This search goes through 11 crystals of space group Immm to find one with a formation energy of −0.55 eV/atom, within 0.08 eV/atom. Candidates are calculated one by one with PBE, using VASP 6.6.1.

The table below lists the mean atomic mass of each candidate, which is already known.

| candidate | mean atomic mass (u) |
|---|---|
| Ho3Al9Ni2 | 61 |
| SmCo10Mo2 | 72 |
| YIn2N3 | 60 |
| LaHoMn2Co8 | 74 |
| La3Ga4Co4 | 85 |
| Si2GeSnO8 | 31 |
| Hf2SiGeO8 | 49 |
| Pt2Rh | 164 |
| LaDyCr10 | 68 |
| Zr3Cr3Si5Sn | 57 |
| TiNb2N3 | 46 |

Among crystals of space group Immm, a higher mean atomic mass mostly goes with a higher formation energy, as earlier results show. We use this to choose among the candidates.

1. We start with YIn2N3, which gives −0.38 eV/atom.
2. The value exceeds the target, so a crystal with a lower mean atomic mass comes next. For Zr3Cr3Si5Sn, with 57 u, the result is −0.49 eV/atom.

The result lies within the tolerance around the target, which makes this crystal the answer to the search.